The question here is at which biaxial strain in the (010) plane the mean nearest-neighbour distance of VMoC2 (Pmma) reaches 2.1535 Å, within 0.0010 Å. We'll answer it with PBE calculations in VASP. We can only run it at 0, +0.5, +1 and +1.5 %, so those are the settings to pick from.

First try: 0 %, which gives 2.1470 Å. The value so far is too low, and we know that stretching a crystal usually moves its atoms apart. That points us to +0.5 %, which gives 2.1536 Å. This result meets the target within the tolerance, and with two runs made, we're finished.